Crystals of space group Imm2: looking for a chosen band gap

The question now is which of 14 crystals of space group Imm2 has a band gap of 0.227 eV, to within 0.050 eV. I calculate the band gap with PBEsol+D3 in GPAW, one candidate at a time. I should add that the structures themselves were relaxed earlier with PBE, not with the method used for these values.

For every candidate the mean atomic mass is known in advance, as the following table shows.

| candidate | mean atomic mass (u) |
|---|---|
| In2Te3 | 122.49 |
| In2TeS2 | 84.27 |
| LaZn2Si2 | 65.17 |
| SrZn2Si2 | 54.91 |
| In2S3 | 65.16 |
| AlGa2As2P | 57.87 |
| Zn2CdTeS2 | 72.48 |
| MgZn2TeS2 | 57.80 |
| Si3Ge3N8 | 29.59 |
| GaIn4As5 | 90.36 |
| In3Sb2As | 110.48 |
| CaZn2TeS2 | 60.43 |
| AlGa2SbAs2 | 73.01 |
| Zn2BeTeS2 | 55.25 |

Earlier results tell me that, for crystals of space group Imm2, the band gap mostly goes down when the mean atomic mass goes up. This guides which candidate I try next.

The first candidate is MgZn2TeS2. It gives 0.991 eV. The result is too high. The next candidate should have a higher mean atomic mass, so I take GaIn4As5, with 90.36 u, and obtain 0.000 eV. From a linear estimate based on the last two results, the target should lie near a mean atomic mass of 82.90 u. The closest remaining candidate is In2TeS2 (84.27 u). It gives 0.000 eV. Since the value lies below the target, I choose a crystal with a lower mean atomic mass. This is AlGa2SbAs2 (73.01 u), which gives 0.210 eV. That meets the target 0.227 eV within the tolerance, so the search ends with this crystal.